The volume per atom of CaCd2P2 (P-3m1) depends on the biaxial strain in the (0001) plane. The setting at which it reaches 21.7 Å³, within 0.1 Å³, is located here by calculations with PBEsol in VASP 6.6.1. It should be understood that results can be obtained solely at -1.2, 0, +1.2 and +2.4 %.

The first run, at +1.2 %, gives 22.0 Å³. At this stage the result is too high. It is known that stretching a crystal usually gives it more volume, and the search therefore moves to 0 %, where the value is 21.7 Å³. This value lies within the tolerance, so no further runs are needed.